I looked for a crystal with an effective hole mass of 0.84 mₑ, within 0.07 mₑ, among 10 crystals of space group I-42m, working through them one at a time with mBJ in VASP. Before these calculations, the structures were relaxed with PBEsol. For each candidate, the band gap is known from earlier calculations. Here they are:

| candidate | band gap (eV) |
|---|---|
| Zr2GeSnO8 | 3.9 |
| HfTiSn2O8 | 3.7 |
| Rb2GaInSe4 | 3.0 |
| ScAl2GaO6 | 3.8 |
| Cs2GaInSe4 | 2.8 |
| Cs2HgSnTe4 | 1.1 |
| ScAl2InO6 | 3.5 |
| GaInTl2Se4 | 1.1 |
| SrZrAl2O6 | 3.9 |
| K2GaInSe4 | 2.9 |

The choice was guided by earlier results for crystals of space group I-42m, where those with a larger band gap mostly also have a larger effective hole mass.

To begin with I took K2GaInSe4, which gave 0.96 mₑ.

This was too high, which called for a smaller band gap. I chose Cs2GaInSe4 at 2.8 eV, and the result was 0.79 mₑ.

This is therefore the crystal the search was meant to find, reached after two runs.